Which biaxial strain in the (010) plane gives TiSiO4 (Cmmm) a density of 4.152 g/cm³? The tolerance is 0.006 g/cm³. Runs with PET-MAD-S 1.6 in UPET settle this. The permitted settings are 0, +0.5, +1 and +1.5 %. Runs at other settings are not possible.

A first calculation at 0 % yields 4.269 g/cm³. The value so far is too high. It is known that stretching a crystal usually lowers its density. The next setting is chosen on the side this points to. That setting is +1 %. It gives 4.192 g/cm³. Drawing a straight line through the last two results gives about +1.52 %. The closest setting available is +1.5 %. It yields 4.154 g/cm³. The tolerance is met. The search is complete after three runs.